The aim here is to find the pressure for which Rb2Se (antifluorite) has a volume per atom of 41.0 Å³, to within 0.2 Å³. Calculations were carried out with GPAW 26.7.0 at the r2SCAN level. Runs are available at 0, 0.5, 1 and 2 GPa and at no other settings.

The first run, at 0 GPa, gives 43.3 Å³. Given that pressure lowers the volume per atom, and that the value found so far is too high, the search continues at 0.5 GPa. The result there is 42.0 Å³. A straight line through the last two runs reaches the target at about 0.88 GPa. The nearest available setting is 1 GPa, which gives 40.9 Å³. With the target of 41.0 Å³ now matched within the tolerance, the search ends after three runs.